The aim is to find the biaxial strain in the (0001) plane at which the maximum zone-centre phonon frequency without LO shift of Cd2PbSe2S (P-3m1) reaches 190.8 cm⁻¹, within 0.8 cm⁻¹. This is determined with PBE calculations in the unnamed code. Runs are available at 0, +1.2, +2.4 and +3.6 % and at no intermediate or further settings.

Starting at 0 %, the calculated value is 200.5 cm⁻¹. With the first run at the edge of the range giving too high a value, the search could only move in one direction. +1.2 % was therefore used next and gave 195.5 cm⁻¹.

Drawing a straight line through the last two points puts the target near +2.3 %. The run at +2.4 %, the nearest available setting, gives 190.4 cm⁻¹. The target is reached at +2.4 %, where the value is 190.4 cm⁻¹.